### Target minimum direct gap of Sn4Se3S5 (P3m1): scan over biaxial strain in the (0001) plane

The task was to find the biaxial strain in the (0001) plane at which the minimum direct gap of Sn4Se3S5 (P3m1) reached 1.515 eV, within 0.005 eV. This was answered with calculations using HSE06@PBE in GPAW 26.7.0. The geometries came from an earlier relaxation with PBE+D3(BJ). Only the settings 0, +0.8, +1.6 and +2.4 % were accessible to the calculations.

A first run was made at 0 %. It gave 1.615 eV. The first result, obtained at the end of the available range, was too high. Only one direction was left to search, and +1.6 % was tried next. It gave 1.610 eV. Since the last step had not gone far enough, the next run was at +2.4 %. The result was 1.513 eV. This was close enough to the target, and we stopped the search at that point. By interpolating between the runs, we estimated that exactly 1.515 eV lay at about +2.384 %.